Using LDA in CP2K, we calculate the band gap of 15 crystals that contain arsenic one by one until a value of 1.463 eV, within 0.060 eV, is found. All structures used here were relaxed beforehand with PBE.

The mean atomic mass of each candidate is already known and is listed below.

```json
[
  {"candidate": "In2AsP", "structure": "Pmn2_1", "mean atomic mass (u)": 83.88},
  {"candidate": "Ga2AsP", "structure": "Pmn2_1", "mean atomic mass (u)": 61.34},
  {"candidate": "Mn2CuAgAs2", "structure": "P2_1/m", "mean atomic mass (u)": 71.86},
  {"candidate": "Al3As2P", "structure": "Imm2", "mean atomic mass (u)": 43.63},
  {"candidate": "Cu2GeAsP", "structure": "P4mm", "mean atomic mass (u)": 61.12},
  {"candidate": "KAs4IO6", "structure": "P6/mmm", "mean atomic mass (u)": 46.81},
  {"candidate": "Al12Sb3As8P", "structure": "Cm", "mean atomic mass (u)": 54.98},
  {"candidate": "Al2In3Sb3As2", "structure": "Imm2", "mean atomic mass (u)": 91.35},
  {"candidate": "RbFeNiAs2", "structure": "I-4m2", "mean atomic mass (u)": 69.97},
  {"candidate": "Ga3In2As3N2", "structure": "Imm2", "mean atomic mass (u)": 69.16},
  {"candidate": "Cs4Sb3AsP2", "structure": "Cm", "mean atomic mass (u)": 103.38},
  {"candidate": "Al4As3P", "structure": "Cm", "mean atomic mass (u)": 45.46},
  {"candidate": "Al3SbAsP", "structure": "P3m1", "mean atomic mass (u)": 51.43},
  {"candidate": "Al2In3As2P3", "structure": "R3m", "mean atomic mass (u)": 64.12},
  {"candidate": "CdSiAs2", "structure": "R3m", "mean atomic mass (u)": 72.58}
]
```

Earlier results for crystals that contain arsenic show that those with a higher mean atomic mass mostly have a smaller band gap. This tendency guides the choice among the candidates.

The first candidate is Al3SbAsP, with a band gap of 0.496 eV.

This is too low, so a crystal with a lower mean atomic mass comes next: Al3As2P, whose mean atomic mass is 43.63 u. It gives 1.490 eV.

The search thus ends with this crystal, which meets the target within the tolerance.